This section looks for the pressure that gives ZrSe2 (CdI2 type) a lattice parameter a of 3.781 Å, within 0.002 Å. All runs use PET-MAD-S 1.6+D3(BJ) in UPET. Calculations are available only at 0, 0.5, 1 and 2 GPa.

The first run is at 0 GPa. It gives 3.792 Å. A result that is too high calls for a change of setting. The change is chosen because pressure usually shortens the lattice parameters. 1 GPa is taken next. It yields 3.771 Å. A straight line through the last two runs reaches the target at about 0.52 GPa. The nearest available setting is 0.5 GPa. It gives 3.782 Å. The tolerance is met. The search took three runs in total.